Using MACE-MPA-0 in MACE, candidates from 13 crystals of three elements are calculated one after the other until one has a transverse speed of sound within 0.10 km/s of 2.54 km/s.

Earlier calculations already give the mean nearest-neighbour distance of every candidate, listed below.

\begin{tabular}{lr}
\hline
candidate & mean nearest-neighbour distance (Å) \\
\hline
Hf5C4N (R-3m) & 2.29 \\
Si22SnC (P1) & 2.28 \\
NbSi6C7 (R3m) & 1.92 \\
NiPd7B4 (Cm) & 2.09 \\
Pt4SiGe (C2/m) & 2.47 \\
NiCuRu (I4mm) & 2.54 \\
In8AuPd (C222) & 2.82 \\
CrBeN2 (P6\_3/mmc) & 1.92 \\
TiFe2Pd (P4mm) & 2.57 \\
Mg4ZnSe5 (C2/m) & 2.72 \\
TiCrCo4 (F-43m) & 2.48 \\
SrTaO3 (cubic perovskite) & 2.20 \\
ZrHf4N5 (Immm) & 2.25 \\
\hline
\end{tabular}

Earlier results for crystals of three elements show that those with a larger mean nearest-neighbour distance mostly have a lower transverse speed of sound. This guides the choice among the candidates.

First candidate: TiCrCo4, with a transverse speed of sound of 3.17 km/s. With the value too high, TiFe2Pd comes next for its larger mean nearest-neighbour distance of 2.57 Å, and it gives 2.50 km/s. This is the crystal we were looking for, so the search stops here.